Exercise: at which strain along [110] under uniaxial stress does the density of LaYAl2O6 (I-42m) reach 5.94 g/cm³, within 0.01 g/cm³? We answer this with PBEsol calculations in Quantum ESPRESSO. Consider only -1.2, 0, +1.2 and +2.4 %, since runs at any other setting are not possible here.

The run at 0 % returns 6.00 g/cm³. The value so far is too high. Since stretching a crystal usually lowers its density, the next setting is +1.2 %. It gives 5.97 g/cm³.

A straight line through the last two runs reaches the target at about +2.4 %. The nearest available setting is +2.4 %, which gives 5.94 g/cm³. This meets the target of 5.94 g/cm³ within the tolerance. The search ends after three runs.